Screening films that contain oxygen for a given ionisation energy

Here we search 12 films that contain oxygen for an ionisation energy of 4.45 eV, allowing 0.10 eV. The calculations use r2SCAN in VASP and treat one candidate at a time. Before starting, it helps to recall the mean nearest-neighbour distance of the candidates, known from earlier calculations:

```
candidate       crystal structure    film  mean nearest-neighbour distance (Å)
SiGeO4(001)                  P2_1  14.1 Å                                1.640
Mg4ZnO5(100)                 C2/m  12.9 Å                                1.994
TeO2(101)                P4_12_12   8.1 Å                                1.884
NbVO5(010)                     Cm   5.6 Å                                1.741
CsClO3(11-20)                 R3m  12.7 Å                                1.824
NbAlO4(001)                  C2/m  12.3 Å                                1.859
MgV2O6(010)                  C2/m   5.2 Å                                1.722
K2O(110)             antifluorite  11.2 Å                                2.688
Ta2ZnO6(100)             P4_2/mnm   7.1 Å                                1.896
NbSi2BiO8(100)              I-4m2   3.4 Å                                1.706
YNbO4(010)                   Imm2  13.2 Å                                1.935
HfTiO4(001)                  C2/m  13.1 Å                                1.898
```

Among films that contain oxygen, a larger mean nearest-neighbour distance has mostly gone together with a lower ionisation energy in earlier results. This helps us decide which candidate to try next. The calculation for NbAlO4(001) comes first and gives 7.15 eV. We are above the target, and a crystal with a larger mean nearest-neighbour distance comes next: Mg4ZnO5(100), at 1.994 Å. Its result is 4.43 eV. The result lies within the tolerance, which makes this the crystal sought. No further candidates need to be checked.